We determine the strain along [100] under uniaxial stress at which YScIn2N4 (Pmm2) attains a mean nearest-neighbour distance of 2.3233 Å to within 0.0010 Å, using PBE in Quantum ESPRESSO. Only the settings -0.8, 0, +0.8 and +1.6 % are admissible for the calculations.

Starting from 0 %, the calculation gives 2.3155 Å.

The value obtained so far is too low. It is known that stretching a crystal usually moves its atoms apart, so the search moves to +1.6 % and obtains 2.3309 Å.

The last two results, joined by a straight line, meet the target at roughly +0.81 %. At +0.8 %, the nearest setting, the calculation yields 2.3233 Å.

No further adjustment is required, as this result meets the tolerance.